# The share of Ga replaced by In at which AlGa4As4P (Imm2) reaches a target mean nearest-neighbour distance

At which share of Ga replaced by In does the mean nearest-neighbour distance of AlGa4As4P (Imm2) come to 2.462 Å? We accept results within 0.006 Å. The calculations use PBEsol in VASP. The runs are limited to 0, 25, 50, 75 and 100 %.

The first run is at 75 %. It gives 2.486 Å.

This is too high. One run does not show which way to go. So we make a second run at 100 %. It gives 2.539 Å.

The direction of the last step was wrong. A run at 50 %, on the other side, gives 2.460 Å.

This is within the tolerance of the target, so the search ends.

Between the runs, interpolation gives about 51.9 % for exactly 2.462 Å.